The aim is to determine the biaxial strain in the (100) plane for which GeSiC2 (P-4m2) attains a mean nearest-neighbour distance of 1.930 Å, within a tolerance of 0.002 Å. The calculations are carried out in VASP 6.6.1 with PBEsol. Calculations are available only at the following settings: -2, -1, 0, +1 and +2 %.

At 0 %, the initial calculation yields 1.915 Å. So far the result is too low. It is known that stretching a crystal usually moves its atoms apart. The search therefore moves to +2 %, which yields 1.931 Å. The deviation from the target is within the tolerance, and the search stops here.